### Searching crystals of space group R-3m for a target linear thermal expansion coefficient at 300 K

Our goal is a linear thermal expansion coefficient at 300 K of 20.5 ×10⁻⁶/K, within 0.6 ×10⁻⁶/K, among 13 crystals of space group R-3m. We run PBEsol in Quantum ESPRESSO on one candidate at a time. The table below lists the bulk modulus of each candidate, taken from earlier calculations.

| candidate | bulk modulus (GPa) |
|---|---|
| CdHgO2 | 89.7 |
| Zr2CN | 252.6 |
| KLaO2 | 71.6 |
| V2MoB6 | 308.5 |
| RbLaS2 | 40.6 |
| SrHgO2 | 62.4 |
| ScZr2B6 | 234.2 |
| RbLaSe2 | 34.6 |
| Al2SbP | 83.1 |
| PbSnS2 | 60.3 |
| RbScSe2 | 43.4 |
| InAlN2 | 214.7 |
| NaHF2 | 33.5 |

For crystals of space group R-3m, earlier results suggest that the bulk modulus and the linear thermal expansion coefficient at 300 K move in opposite directions: a higher bulk modulus mostly means a smaller linear thermal expansion coefficient at 300 K. The choice of candidate follows this rule.

We start with KLaO2, which gives 14.3 ×10⁻⁶/K.

That is too low, so we move to a crystal with a lower bulk modulus: NaHF2, at 33.5 GPa. It gives 31.0 ×10⁻⁶/K.

A linear estimate from the last two results points to a bulk modulus of roughly 57.5 GPa. The closest candidate left is PbSnS2, at 60.3 GPa, which gives 20.8 ×10⁻⁶/K.

This is the crystal we were looking for, so the search stops here.